Here I look among 10 crystals that contain silicon for one with an effective hole mass of 0.083 mₑ within 0.008 mₑ, calculating each candidate in turn with MS1 in VASP 6.6.1.

I start from the band gaps found in earlier calculations, listed here for each candidate.

| candidate | band gap (eV) |
|---|---|
| Be2SiSnAs4 (I-4) | 1.010 |
| Si9Sn (I-4) | 1.124 |
| Cd2SiGeP4 (I-4) | 1.801 |
| Ca6SiSnO2 (Fm-3m) | 0.299 |
| Sr6Si2SO (C2/m) | 1.069 |
| Si9Ge (I-4) | 1.135 |
| Si9C (I-4) | 1.271 |
| SiS2 (I-42d) | 3.898 |
| Sr3SiO (Imma) | 0.600 |
| Be2SiSnSb2As2 (P1) | 0.445 |

I choose using a trend from earlier results for crystals that contain silicon: where the band gap is larger, the effective hole mass is mostly larger as well.

I start with Si9C, whose effective hole mass comes out as 0.388 mₑ. The value is too high, so the next candidate is Ca6SiSnO2, with a smaller band gap of 0.299 eV. It yields 0.079 mₑ. With this I have found the crystal for the target of 0.083 mₑ after two runs.